Calculations with r2SCAN+D3(BJ) in VASP are used to find the biaxial strain in the (0001) plane for which WS2 (R3m) attains a band gap of 1.08 eV, to within 0.04 eV. The settings considered here are restricted to -2.4, -1.2, 0, +1.2 and +2.4 %.

Starting at +1.2 %, the calculation gives 0.96 eV. This value is too low, and a single run does not show in which direction to proceed, so a second run is made at -1.2 %. It gives 1.20 eV. From a straight line through the two most recent results, the target is expected at about 0.0 %. The run is made at 0 %, the nearest available setting, and gives 1.15 eV. The target of 1.08 eV lies between the results for the neighbouring settings 0 % and +1.2 %, but neither result falls within the tolerance. The closest is 0 %, with 1.15 eV. Linear interpolation between the two results places the target at about +0.4 %.